We look for the pressure at which Al4Ga2Sb3N3 (P3m1) has a volume per atom of 18.07 Å³, within 0.03 Å³. All runs use rVV10 in the unnamed plane-wave code. Only the settings 0, 0.5, 1, 1.5 and 2 GPa are available for runs.

The first run, at 0 GPa, gives 18.50 Å³. So far the result is too high, and pressure lowers the volume per atom. The search therefore moves to 0.5 GPa, giving 18.35 Å³. A straight line through the last two runs reaches the target at about 1.43 GPa. The nearest available setting, 1.5 GPa, gives 18.08 Å³. This is close enough to the target, and the search ends after three runs.